We search 12 crystals that contain scandium for one whose minimum direct gap equals 1.3 eV within 0.1 eV. Each candidate requires a calculation with PBE, carried out in CP2K 2026.2.

Earlier calculations give the formation energy for each candidate, as shown below.

| candidate | formation energy (eV/atom) |
|---|---|
| Y2ScInN4 (R3m) | −1.234 |
| Sc2ZnO4 (R3m) | −2.863 |
| Sc2HfPbO6 (Pmn2_1) | −2.995 |
| Sc4AlN5 (R-3m) | −1.812 |
| Sc5GaN6 (C2/m) | −1.645 |
| ScAl5WO12 (P1) | −2.827 |
| ScInO3 (R32) | −2.486 |
| MgScS2I (I-4m2) | −1.354 |
| YSc2InN4 (P4mm) | −1.265 |
| Sc5InN6 (P2/m) | −1.585 |
| ScTaO4 (Pmn2_1) | −3.177 |
| Na3ScI6 (Fm-3m) | −1.276 |

Earlier results for crystals that contain scandium show that those with a higher formation energy mostly have a smaller minimum direct gap. This guides the choice of the next candidate.

1. The search opens with Sc2ZnO4. Its minimum direct gap is 2.9 eV.
2. The result exceeds the target. The next candidate therefore has a higher formation energy: Sc4AlN5 (−1.812 eV/atom), which gives 1.3 eV.

This crystal is therefore the one that was sought, and the search ends here.